# Step by step: choosing the biaxial strain in the (0001) plane for a wanted density in Hf2Ta2NbC5 (R-3m)

In this example we wanted to know at which biaxial strain in the (0001) plane the density of Hf2Ta2NbC5 (R-3m) reached 12.489 g/cm³, within 0.040 g/cm³. We answered this with PBE calculations in CP2K 2026.2. We restricted ourselves to -2, -1, 0, +1 and +2 %, because no calculations could be carried out at any other setting.

Our first run was at +2 %. It gave 12.170 g/cm³. We were too low at this stage. Since stretching a crystal usually lowers its density, we moved to 0 %, on the side that should correct this. That run gave 12.514 g/cm³. That was close enough, and the search ended here. For reference, interpolation between the runs suggested that exactly 12.489 g/cm³ lay at about +0.15 %.